## Films with (001) faces with a desired surface energy

Which of 9 films with (001) faces has a surface energy of 1.181 J/m², within 0.050 J/m²? We calculate the surface energy one candidate at a time with PBE in Quantum ESPRESSO.

From earlier calculations, the candidates have the following mean nearest-neighbour distances:

| candidate | crystal structure | film | mean nearest-neighbour distance (Å) |
|---|---|---|---|
| LiNiO2(001) | I4_1/amd | 8.3 Å | 1.93 |
| HfN(001) | rock salt | 9.1 Å | 2.20 |
| PbF2(001) | Pnma | 11.5 Å | 2.40 |
| Sr2ZrHfO6(001) | P2_1/c | 8.8 Å | 2.12 |
| TiN(001) | rock salt | 4.3 Å | 2.05 |
| SiO2(001) | rutile | 4.0 Å | 1.66 |
| InN(001) | rock salt | 4.7 Å | 2.32 |
| Ge(001) | Pm-3m | 10.8 Å | 2.61 |
| MnS(001) | rock salt | 20.4 Å | 2.52 |

Guided by earlier results, in which films with (001) faces with a larger mean nearest-neighbour distance mostly show a lower surface energy, the search proceeds accordingly.

The first candidate, PbF2(001), gives 0.163 J/m². The result falls short of the target. Next is TiN(001), with a smaller mean nearest-neighbour distance of 2.05 Å, which yields 1.345 J/m². A linear estimate places the target near a mean nearest-neighbour distance of 2.10 Å. The closest remaining candidate, Sr2ZrHfO6(001) at 2.12 Å, yields 1.161 J/m². After three runs, Sr2ZrHfO6(001) gives 1.161 J/m² and meets the target.